The target is an electron affinity of 3.95 eV, within 0.10 eV. There are 10 films with (11-20) faces to choose from. Candidates are calculated one by one, using SCAN in VASP. The crystal structures were relaxed beforehand with LDA. For each candidate, the band gap has already been calculated. The values are collected below.

```
candidate        crystal structure    film  band gap (eV)
B2PN(11-20)                    R3m   8.6 Å            0.5
ScAlN2(11-20)                P-6m2   7.0 Å            1.4
CaBe2As2(11-20)              P-3m1  11.4 Å            1.3
K2ICl(11-20)                  R-3m  11.4 Å            4.4
Cs2ICl(11-20)                 R-3m  10.0 Å            4.4
Zn5TeSe4(11-20)                R3m   6.0 Å            2.1
SnPbTe2(11-20)                R-3m   8.9 Å            0.7
CdHgSeS(11-20)                P3m1   8.4 Å            1.5
ScInO3(11-20)                  R3c   8.0 Å            2.8
Mg4Se3S(11-20)                 R3m  10.3 Å            3.5
```

For films with (11-20) faces, earlier results link two properties. When the band gap is larger, the electron affinity is mostly smaller. The search follows this trend.

1. The search begins with Mg4Se3S(11-20). The electron affinity is 2.98 eV.
2. The value falls short. So the search moves to a smaller band gap. Next is Zn5TeSe4(11-20), with 2.1 eV. It yields 3.63 eV.
3. A straight line through the last two results puts the target at a band gap of about 1.4 eV. Among the crystals left, ScAlN2(11-20) comes nearest, at 1.4 eV. It gives 2.05 eV.
4. ScAlN2(11-20) shows the limits of the guide. Its result is further from the target. The band gap does not explain everything. The search goes on. With the result too low, I selected B2PN(11-20), which has a smaller band gap of 0.5 eV. It yielded 4.49 eV.
5. The last two results define a straight line. That line meets the target at a band gap near 0.7 eV. So SnPbTe2(11-20) is next, at 0.7 eV. It yields 3.89 eV.

The value lies within the tolerance. The crystal we wanted has been found.